### Which of the films that contain carbon has the required ionisation energy?

The task is to find, among 10 films that contain carbon, a crystal whose ionisation energy is 4.36 eV within 0.05 eV. Each candidate is calculated in turn with r2SCAN, using the unnamed code.

The table below gives the band gap of each candidate, taken from earlier calculations.

```
candidate,crystal structure,film,band gap (eV)
Si5C(100),I-4m2,"3.6 Å, H-capped",1.168
Al2CS(11-20),R3m,13.8 Å,1.151
Ga2CO(11-20),R3m,6.6 Å,0.313
Al8SiSnC4(11-20),–,"7 Å, Sn at the surface",0.252
ScGa3C3(11-20),P-6m2,6.9 Å,0.501
Al8SiGeC4(11-20),–,"7 Å, Ge at the surface",0.461
TaC(110),zinc blende,6.8 Å,0.284
KCSN(010),Pbcm,16.4 Å,4.616
CdCN2(10-10),R-3m,6.1 Å,0.827
Si3Ge2SnC2(11-20),P3m1,3.6 Å,1.163
```

For films that contain carbon, earlier results indicate that the ionisation energy is mostly higher where the band gap is larger. We let this steer the search.

1. The search opens with CdCN2(10-10), which gives 5.43 eV.
2. Too high, so a smaller band gap is wanted. We take Al8SiSnC4(11-20) (0.252 eV), which yields 4.26 eV.
3. A linear estimate from the last two results points to a band gap of roughly 0.301 eV. Among those not yet tried, Ga2CO(11-20) lies nearest with 0.313 eV, and we obtain 5.29 eV.
4. That is too high, so we turn to a crystal with a smaller band gap: TaC(110), whose band gap is 0.284 eV. It gives 4.33 eV.

With this result we have found the crystal sought, and the search ends.